## Finding the biaxial strain in the (0001) plane that gives ZrSiC2 (P6_3mc) the wanted in-plane stress

For ZrSiC2 (P6_3mc), we want the biaxial strain in the (0001) plane at which its in-plane stress equals -8.37 GPa within 0.80 GPa. Runs with PBEsol in GPAW settle this. Only the settings -2.4, -1.2, +1.2 and +2.4 % were available for the calculations.

The search begins at +2.4 %, with a result of 7.09 GPa. The value so far is too high. Since more stretching needs more tensile stress, the next setting should lie on the side that corrects this, so we try -1.2 %, which gives -4.14 GPa. From the last two runs, a linear estimate gives about -2.6 %. We take the nearest available setting, -2.4 %, and obtain -8.77 GPa. Since the result now agrees with the target within the tolerance, no further runs are needed.